Which of the 11 crystals of space group Amm2 has a band gap of 2.270 eV? A result within 0.100 eV is accepted, and the band gap is obtained for each candidate separately from PBEsol calculations in ABINIT 10.8.3.

Earlier calculations provide the volume per atom for every candidate, as given in the following table.

```
candidate,volume per atom (Å³)
MgZn2CdO4,13.4
NaTa2AgO6,12.2
KNbS3,23.0
Ti2VSi3,13.7
LiNbO3,12.3
Ga4AsP3,20.8
Zr3Ru2WSi3,15.8
MgTa2O6,17.0
AlGa2InP4,21.5
Ga2In2Sb3P,29.2
RbNaTa2O6,12.6
```

For crystals of space group Amm2, earlier results indicate that the band gap is mostly smaller where the volume per atom is larger. This trend is used in choosing the next candidate. The first candidate is Ga2In2Sb3P, and its band gap is found to be 0.000 eV. As the result is too low, Ga4AsP3 is taken next, its volume per atom of 20.8 Å³ being smaller. The calculation gives 1.250 eV. A straight-line estimate gives a volume per atom of approximately 13.9 Å³ for the target. Of the candidates left, Ti2VSi3 lies nearest, at 13.7 Å³, and a value of 0.000 eV is found. The rule of thumb is not followed by Ti2VSi3, whose result lies further from the target. Factors other than the volume per atom must therefore play a part, and the search is continued. A value below the target calls for a crystal with a smaller volume per atom. The choice falls on NaTa2AgO6 (12.2 Å³), which yields 2.199 eV. The search is concluded here, as this crystal gives the required value.